The aim was to find, among 8 crystals of space group I-4, a crystal whose effective electron mass equals 1.7 mₑ to within 0.1 mₑ. Each candidate was calculated in turn using SCAN in VASP. The structures were not relaxed in this step but had already been optimised with r2SCAN. The band gap of each candidate, as obtained in earlier calculations, appears in the table below.

```
candidate  band gap (eV)
In2HgS4             1.46
Ga2HgS4             1.95
YHf2TaO8            4.30
Al2HgS4             2.40
ScHf2TaO8           4.16
Hf2SiGeO8           5.11
LuHf2TaO8           4.23
MgCdSn2P4           1.19
```

The selection relied on a trend seen in earlier results for crystals of space group I-4, in which a larger band gap usually accompanies a larger effective electron mass.

The initial candidate was YHf2TaO8, whose effective electron mass came out at 1.9 mₑ. Since the value was too high, ScHf2TaO8 was calculated next, its band gap of 4.16 eV being smaller. The result was 1.7 mₑ. As the value lies within the tolerance, this is the crystal sought, found after two runs.